To establish the pressure that gives NaCl (rock salt) an isotopically pure lattice thermal conductivity at 300 K of 9.1 W/(m K) (tolerance 0.6 W/(m K)), a series of PBEsol calculations was performed with VASP 6.6.1. Runs are available at 0, 2, 4, 6 and 8 GPa and at no other settings.

The first run was performed at 0 GPa and gave 5.6 W/(m K).

An extreme setting was used for the first run, and its value fell short of the target. The remaining candidates therefore all lay to one side of it. Moving to 2 GPa gave 8.7 W/(m K). With this value inside the tolerance, the search was concluded.